The task here is to find the pressure at which SiO2 (P3_221) has a lattice parameter c of 5.2990 Å, allowing 0.0100 Å either way. The calculations use PET-MAD-S 1.6 in UPET. The settings at which I am able to carry out runs are 0, 4, 8 and 16 GPa.

I begin at 8 GPa, which gives 5.2379 Å. My result is too low at this point. Since pressure usually shortens the lattice parameters, the next setting should be 0 GPa. It gives 5.4209 Å. If I draw a straight line through the last two results, it meets the target near 5.3 GPa. I run the closest available setting, 4 GPa, and obtain 5.3032 Å. This is within the tolerance, so the search ends here.